At which share of Ge replaced by Ti does the mean nearest-neighbour distance of GeO2 (rutile) equal 1.9132 Å, within 0.0030 Å? Calculations with PBE in GPAW 26.7.0 settle it. The search is limited to 0, 25, 50, 75 and 100 %. Runs cannot be made at any other setting.

A first calculation at 50 % gives 1.9196 Å.

Too high so far. To find the direction, the next run is at 25 %. The result is 1.9125 Å.

That is close enough to 1.9132 Å. No further runs are needed.